Which of 13 crystals that contain selenium has a transverse speed of sound of 2.091 km/s, within 0.040 km/s? We calculate the transverse speed of sound candidate by candidate with Stillinger-Weber in LAMMPS 22 Jul 2025. The candidates and their known mean atomic mass are:

| candidate | structure | mean atomic mass (u) |
|---|---|---|
| Zn6CdTe5Se2 | R3m | 92.90 |
| Zn2Hg3Se2S3 | Cm | 98.67 |
| HgCdSe2 | P6_3mc | 117.74 |
| Cd6Te3Se2S | P31m | 103.94 |
| Hg4TeSeS2 | Pm | 134.13 |
| ZnCd5SeS5 | Cm | 72.23 |
| ZnCd3SeS3 | Pm | 72.22 |
| Zn3Cd8HgSe10S2 | P1 | 89.58 |
| Zn3CdSe2S2 | R3m | 66.33 |
| Cd3HgTe2SeS | P3m1 | 113.01 |
| Zn6TeSe3S2 | P3m1 | 68.41 |
| Cd4Te3Se | Pmm2 | 113.93 |
| Cd5Te4Se | R3m | 115.14 |

Among crystals that contain selenium, a higher mean atomic mass has mostly gone together with a lower transverse speed of sound in earlier results, and the search makes use of this. The search opens with Zn3CdSe2S2. Its transverse speed of sound is 2.611 km/s. Since the result is too high, we go to a higher mean atomic mass: Zn6CdTe5Se2, at 92.90 u, gives 2.082 km/s. That is within the tolerance, so the search has found its crystal.